## Screening crystals of space group Cm for a target effective electron mass

The search covers 9 crystals of space group Cm, and ends when a candidate with an effective electron mass of 0.240 mₑ, within 0.010 mₑ, is found. Each optB88-vdW calculation is done in VASP 6.6.1. The geometries come from an earlier relaxation with PBEsol. For reference, the table below lists the band gap of every candidate from previous calculations.

```json
[
  {"candidate": "Sc2SiGeO7", "band gap (eV)": 4.5},
  {"candidate": "Cd5PbSe3S3", "band gap (eV)": 0.8},
  {"candidate": "B4PN3", "band gap (eV)": 1.5},
  {"candidate": "Ge5Te2Se2S", "band gap (eV)": 0.3},
  {"candidate": "YAl2Ga2InN6", "band gap (eV)": 1.7},
  {"candidate": "Ga2SiGeO7", "band gap (eV)": 2.8},
  {"candidate": "Al2SiGeO7", "band gap (eV)": 3.8},
  {"candidate": "Al5In3Sb8", "band gap (eV)": 0.7},
  {"candidate": "YAlGaN3", "band gap (eV)": 1.9}
]
```

In earlier results for crystals of space group Cm, those with a larger band gap have mostly had a larger effective electron mass. This trend, which holds for crystals of space group Cm, is used to guide the choice.

The search starts with Al5In3Sb8, which gives 0.050 mₑ.

This is too low, so a crystal with a larger band gap is tried next: Cd5PbSe3S3, whose band gap is 0.8 eV. It gives 0.191 mₑ.

Since this lies below the target, the next candidate is YAl2Ga2InN6, with a larger band gap of 1.7 eV. It gives 0.202 mₑ.

The result falls short of the target, so a crystal with a larger band gap is needed. YAlGaN3, with 1.9 eV, gives 0.241 mₑ.

This is the crystal being sought, so the search ends here.